**Search over biaxial strain in the (10-10) plane for the in-plane stress of Y2MnCrO6 (P-6m2)**

The question was at which biaxial strain in the (10-10) plane the in-plane stress of Y2MnCrO6 (P-6m2) reached -6.11 GPa, within 0.50 GPa. It was answered with PBE calculations in VASP 6.6.1. Runs were available for -2.4, -1.2, +1.2 and +2.4 %, and only for these.

The search began at +2.4 %, which gave 5.15 GPa. The result up to this point was too high, and more stretching needs more tensile stress. The search accordingly moved to -1.2 %, where the value was -2.86 GPa. A linear estimate from the last two runs put the target at about -2.7 %. The run was made at -2.4 %, the closest setting available, and gave -5.78 GPa. The search ended here, since the result was within the tolerance.